**Candidate selection for a required electron affinity among films that contain nitrogen**

Which of 12 films that contain nitrogen has an electron affinity of 3.29 eV, within 0.09 eV? Candidates are calculated one by one, using PBE+D3 in CP2K 2026.2. Structural relaxation was carried out separately, with PBE, prior to these calculations.

The band gap of each candidate is known from earlier calculations and is listed below.

| candidate | crystal structure | film | band gap (eV) |
|---|---|---|---|
| Ca2NF(11-20) | R-3m | 5.3 Å | 0.39 |
| InN(11-20) | wurtzite | 5.4 Å | 0.37 |
| AlN(110) | zinc blende | 9.3 Å | 2.68 |
| Al4InN5(10-10) | – | 14 Å, In at the surface | 0.75 |
| Ge2SnN4(010) | P2_1/m | 6.4 Å | 0.56 |
| AlGaInN3(11-20) | P3m1 | 6.6 Å | 1.10 |
| Si3N4(0001) | P6_3/m | 7.3 Å | 1.91 |
| Ge3N4(0001) | P6_3/m | 7.8 Å | 0.61 |
| In2PN(11-20) | P3m1 | 3.9 Å | 1.55 |
| Si2CN4(100) | Aea2 | 5.5 Å | 3.59 |
| GaInAsN(11-20) | R3m | 7.4 Å | 0.21 |
| GaAl3N4(11-20) | P3m1 | 7.9 Å | 2.38 |

In films that contain nitrogen, earlier calculations show the electron affinity tending to be smaller when the band gap is larger. Candidates are chosen with this in mind.

The first candidate is InN(11-20), with an electron affinity of 4.83 eV. Being too high, this points towards a larger band gap. The candidate Si3N4(0001), with a band gap of 1.91 eV, gives 3.97 eV. The value exceeds the target. We therefore moved to AlN(110), whose band gap is larger at 2.68 eV, and obtained 3.04 eV. From the last two results, a linear estimate puts the target at a band gap of roughly 2.47 eV. Among those left, GaAl3N4(11-20) is nearest with 2.38 eV. It yielded 3.32 eV. That identifies the crystal sought. The search is complete after four runs.